Dependence of the effective electron mass of WMoSe4 (P-6m2) on biaxial strain in the (0001) plane

The question addressed was at what biaxial strain in the (0001) plane the effective electron mass of WMoSe4 (P-6m2) would be 0.734 mₑ, with a tolerance of 0.010 mₑ. It was answered by a series of PBE+D3(BJ) calculations in GPAW 26.7.0. The calculations were restricted to -1.2, 0, +1.2 and +2.4 %, and no other settings were available.

The first run, at 0 %, gave 0.490 mₑ. The result fell short of the target. With only one run, the direction of change was not yet known, so a further run was made at -1.2 %, which gave 0.451 mₑ. The change had been in the wrong direction, so a run at +1.2 %, on the other side, followed and gave 0.535 mₑ. The change was in the right direction but insufficient, so the setting was moved on to +2.4 %, which gave 0.737 mₑ. This value satisfied the tolerance set for the target, and the search finished after four runs in total.